# How to search films that contain carbon for a target ionisation energy

We have 16 films that contain carbon, and we want to find one with an ionisation energy of 4.245 eV, within 0.080 eV. The ionisation energy is calculated with r2SCAN in the unnamed code, one candidate at a time. Here are the candidates together with their mean nearest-neighbour distances, taken from earlier calculations.

```
candidate,crystal structure,film,mean nearest-neighbour distance (Å)
SrB2C2(100),I4/mcm,10.8 Å,1.7420
ScIn3C3(11-20),P-6m2,5.7 Å,2.1470
Ag2CO3(001),P2_1/m,9.8 Å,1.5716
Al8SiSnC4(11-20),–,"7 Å, Sn at the surface",2.0420
GePb4C3(11-20),P3m1,9.8 Å,2.3016
Al2CS(11-20),R3m,3.5 Å,1.9955
HfSi4C5(100),I-4,10.6 Å,1.8705
SnGeSiC(11-20),R3m,7.5 Å,2.0440
GeSn3C2(11-20),P3m1,7.6 Å,2.2263
TaC(110),zinc blende,6.8 Å,2.0248
CaC2(001),I4/mmm,6.3 Å,1.6744
Si5C3(11-20),P3m1,6.3 Å,1.8185
KSrCO3F(11-20),P-6m2,5.2 Å,1.8262
KCaCO3F(11-20),P-6m2,12.9 Å,1.7641
Hf2CN4(11-20),P-3m1,8.8 Å,1.6987
CsCN(010),Amm2,14.4 Å,1.8682
```

Let us use what is already known about films that contain carbon. For these crystals, earlier results show that a larger mean nearest-neighbour distance mostly comes with a lower ionisation energy, and this helps us decide which candidate to try. We start with Hf2CN4(11-20), whose ionisation energy comes out as 5.099 eV. To bring the value down, a crystal with a larger mean nearest-neighbour distance is needed. Al2CS(11-20), with a mean nearest-neighbour distance of 1.9955 Å, gives 4.989 eV. The result is above the target. Moving to a larger mean nearest-neighbour distance leads to GeSn3C2(11-20), whose mean nearest-neighbour distance is 2.2263 Å. The calculation gives 4.590 eV. Since the value exceeds the target, the next candidate should have a larger mean nearest-neighbour distance. The calculation for GePb4C3(11-20), whose mean nearest-neighbour distance is 2.3016 Å, gives 4.244 eV. This lies close enough to 4.245 eV, so the search ends with this crystal after four runs.